The question here is at which biaxial strain in the (11-20) plane the volume per atom of LaCeH6 (R-3m) reaches 9.68 Å³, within 0.02 Å³. We answer it with calculations using PBEsol in VASP 6.6.1. Keep in mind that runs exist for -3.6, -2.4, -1.2 and 0 % only.

We start at 0 %, which gives 10.00 Å³.

At this point the result is too high. It is known that stretching a crystal usually gives it more volume. The search therefore continues with -2.4 %, and the value becomes 9.68 Å³. This meets the target within the tolerance. In total the search took two runs.